Among 11 crystals that contain aluminium, one with an effective hole mass of 0.60 mₑ within 0.02 mₑ is sought. The calculations use PW91 in GPAW, one candidate at a time. Relaxation of the structures had been done with PBE before this step.

From earlier calculations, band gap is already known for each candidate:

| candidate | band gap (eV) |
|---|---|
| YAlO3 (cubic perovskite) | 2.88 |
| Al4Sb2AsP (Fmm2) | 0.87 |
| ScAlBr4Cl2 (P-1) | 2.03 |
| AlGa3B2P6 (Pm) | 0.86 |
| Al3Ga2As2P3 (Imm2) | 1.53 |
| Al5Ga2BN8 (P3m1) | 3.01 |
| AlInB2N4 (P3m1) | 0.62 |
| NbAlO4 (P2_1/c) | 1.53 |
| AlGa5In2N8 (P3m1) | 0.56 |
| Al3GaB2P6 (Pm) | 0.91 |
| ScAlCl6 (R-3) | 2.88 |

Guiding the choice is a rule from earlier results for crystals that contain aluminium: a larger band gap mostly comes with a larger effective hole mass.

The search begins with AlGa5In2N8, which gives 0.56 mₑ. Too low. Next is AlInB2N4, whose band gap of 0.62 eV is larger, with a result of 0.61 mₑ. Being within the tolerance, this crystal concludes the search.